## Matching a wanted maximum zone-centre phonon frequency without LO shift within crystals of space group I4/mmm

We want a crystal with a maximum zone-centre phonon frequency without LO shift of 890 cm⁻¹, give or take 20 cm⁻¹, from a set of 11 crystals of space group I4/mmm. Each candidate gets its own PBE calculation in VASP. Here is the mean nearest-neighbour distance of each candidate, from earlier calculations.

```
candidate  mean nearest-neighbour distance (Å)
CaC2                                     1.697
Sc2TeO2                                  2.347
Sc2SO2                                   2.272
Co2Ir                                    2.518
La2TeO2                                  2.632
Sc2SeO2                                  2.299
BaO2                                     1.903
ScCu2                                    2.695
Ca4As2O                                  2.585
NaLi2F3                                  2.011
Ca2SiO4                                  1.959
```

In earlier results for crystals of space group I4/mmm, the maximum zone-centre phonon frequency without LO shift was mostly lower where the mean nearest-neighbour distance was larger. This helps decide which candidate to try. We start with Co2Ir and get 265 cm⁻¹. The result is too low. We move to NaLi2F3, whose mean nearest-neighbour distance is smaller at 2.011 Å, and get 464 cm⁻¹. Since the result is too low, we turn to CaC2, which has a smaller mean nearest-neighbour distance (1.697 Å). It gives 1861 cm⁻¹. Drawing a straight line through the last two results, the target should lie near a mean nearest-neighbour distance of 1.915 Å. The closest remaining candidate is BaO2 (1.903 Å), which gave 881 cm⁻¹. That fits the target of 890 cm⁻¹. The crystal is found after four runs.